Determination of the pressure yielding a specified change in volume per atom for LaYGa4Pt4 (P4mm)

A change in volume per atom of −6.958 %, within 0.500 %, was sought for LaYGa4Pt4 (P4mm) by varying the pressure. All runs were performed with PET-OMat-S in UPET. Runs are restricted to the settings 4, 8, 12 and 16 GPa.

The first run, at 8 GPa, gave −5.769 %. The result exceeds the target. Since one run cannot indicate the direction, a further run was made at 4 GPa, which yielded −3.134 %. Since the last step led away from the target, the setting was changed to 12 GPa, on the other side, yielding −8.036 %. Between 8 GPa and 12 GPa, two neighbouring settings, the target of −6.958 % is passed, but neither result lies within the tolerance. The nearer one belongs to 12 GPa and amounts to −8.036 %. On a straight line between the two, the target would be reached at about 10.1 GPa.

All runs are summarized below in chronological order.

```
pressure (GPa)  change in volume (%)
8                             −5.769
4                             −3.134
12                            −8.036
```